We seek a crystal with an ionisation energy of 6.2 eV, within 0.1 eV, among 9 films that contain nitrogen. Each candidate is calculated in turn with HSE06, using VASP. The starting point is the band gap of each candidate, taken from earlier calculations. The table lists them.

```
candidate     crystal structure    film  band gap (eV)
TaZn2N3(100)             Cmc2_1  14.6 Å          3.431
AlBN2(11-20)                R3m   8.5 Å          3.766
SiN2(110)                  Pa-3   4.7 Å          1.031
Mg3BN3(110)              P4/mmm   6.5 Å          1.640
SiGeN2O(010)                 Cc  11.3 Å          3.970
CdCN2(11-20)               R-3m  15.9 Å          3.338
TaNO(110)                P2_1/c  10.5 Å          2.916
SrN6(010)                  Fddd   5.7 Å          5.277
Mg2SbN3(110)             Cmc2_1  15.4 Å          2.446
```

For films that contain nitrogen, those with a larger band gap have mostly shown a higher ionisation energy in earlier results. The choice of the next candidate follows this pattern. CdCN2(11-20) is calculated first. The result is 5.5 eV. Since the result is too low, a candidate with a larger band gap is chosen. SiGeN2O(010) has a band gap of 3.970 eV and gives 7.4 eV. Fitting a straight line through the last two results points to a band gap of about 3.571 eV. TaZn2N3(100) is the closest candidate left, at 3.431 eV, and gives 6.2 eV. This crystal is therefore the one sought, and the search ends.